Screening crystals of three elements for a target band gap

To find a crystal among 12 crystals of three elements with a band gap of 4.08 eV (within 0.10 eV), candidates were calculated one after another at the r2SCAN+rVV10 level using the unnamed code. The mean atomic mass of each candidate, which was already known, is listed in the following table.

| candidate | structure | mean atomic mass (u) |
|---|---|---|
| ZnSnP2 | I-42d | 61.51 |
| CuInS2 | chalcopyrite | 60.62 |
| LiNbO3 | R-3c | 29.57 |
| LaNbO4 | I4_1/a | 49.30 |
| Ba2TiO4 | P4/mmm | 55.22 |
| Na2CrO4 | Cmcm | 23.14 |
| LaGaO3 | Imma | 51.33 |
| SrMoO4 | I4_1/a | 41.26 |
| K2PtCl6 | Fm-3m | 54.00 |
| LaAlO3 | R-3c | 42.78 |
| CaMgF4 | R-3m | 23.40 |
| TlMnCl3 | Pm-3m | 73.13 |

Among crystals of three elements, a higher mean atomic mass has mostly gone with a smaller band gap in earlier results, and the choice of candidates is guided by this.

The first candidate is Ba2TiO4, with a calculated band gap of 2.36 eV. Since the result falls short of the target, we moved to a lower mean atomic mass and calculated SrMoO4 (41.26 u), obtaining 4.14 eV. This crystal is therefore the one that was looked for, and the search ends after two runs.